Selecting one of the crystals that contain indium by its volume per atom

Among 14 crystals that contain indium, we look for a volume per atom of 18.471 Å³. A deviation of up to 0.600 Å³ is accepted. Candidates are calculated one by one with MS2, using VASP.

The table below gives the mean atomic mass of all candidates. These values are known beforehand.

| candidate | structure | mean atomic mass (u) |
|---|---|---|
| InAs | wurtzite | 94.87 |
| In4As3P | P-43m | 89.38 |
| GaIn7As8 | Pmm2 | 92.05 |
| GaInN2 | R3m | 53.14 |
| Y3InO | Pm-3m | 79.51 |
| In7BAs8 | Pmm2 | 88.37 |
| YScInN3 | Imm2 | 48.45 |
| InBP2 | P-4m2 | 46.89 |
| GaInAsN | R3m | 68.37 |
| Al3InP3N | Pmm2 | 37.84 |
| AlInO3 | cubic perovskite | 37.96 |
| InP | rock salt | 72.90 |
| InCu6Sn | Fm-3m | 76.85 |
| InPd6Sn | Fm-3m | 109.01 |

For crystals that contain indium, a higher mean atomic mass mostly means a larger volume per atom. We use this to choose the next candidate. For InAs, the first candidate, the volume per atom is 28.298 Å³. The result is above the target. Next: a crystal with a lower mean atomic mass, namely GaInN2 (53.14 u). Result: 13.405 Å³. A straight line through the last two results reaches the target at a mean atomic mass near 67.33 u. The closest candidate still left is GaInAsN (68.37 u), which gives 18.811 Å³. So this is the crystal we were looking for.